Here the biaxial strain in its plane serves as the setting to be tuned. The goal is a mean nearest-neighbour distance of 1.881 Å for TiSnF8 (single layer), within 0.001 Å, as calculated with PBE in Quantum ESPRESSO. Only the settings -2, -1, 0, +1 and +2 % are accessible in the calculations.

Starting at +1 %, the calculation returns 1.894 Å. The value obtained so far was too high. It is known that stretching a crystal usually moves its atoms apart. The next run therefore used -1 %, on the side this points to. It gave 1.881 Å. With this result, the target of 1.881 Å is met within the tolerance. The search is complete.